This search fixes the biaxial strain in the (010) plane for which Al3GaO6 (Cm) reaches a minimum direct gap of 3.80 eV, give or take 0.03 eV. Calculations: PBE, ABINIT 10.8.3. The only settings we can calculate are 0, +1.5, +3 and +4.5 %.

First run at 0 %: 3.96 eV. The first run sits at an end of the available settings and comes out too high. That leaves settings on one side only. Next is +3 %, which gives 3.59 eV. Drawing a straight line through the last two points puts the target near +1.3 %. At +1.5 %, the nearest option, we obtain 3.78 eV. This meets the target of 3.80 eV, so no further runs are needed.